At what biaxial strain in the (001) plane does the volume per atom of MnCoNiPd (Pmmm) reach 12.05 Å³, to within 0.01 Å³? We answer this with calculations using PBEsol in VASP 6.6.1. Only the settings -1, -0.5, 0, +0.5 and +1 % are open to calculation, and no values in between can be tried.

The first run, at 0 %, gives 11.97 Å³. So far the value is too low. Physics gives a clear hint here: stretching a crystal usually gives it more volume. Following that hint, we move to +0.5 % and obtain 12.03 Å³. Right direction, not far enough. At +1 %, one step further, the result is 12.09 Å³. No available setting meets the tolerance. The neighbours +0.5 % and +1 % bracket 12.05 Å³, yet both miss it by too much. The best we can offer is +0.5 %, which gives 12.03 Å³. Interpolating linearly between them puts the target at roughly +0.67 %.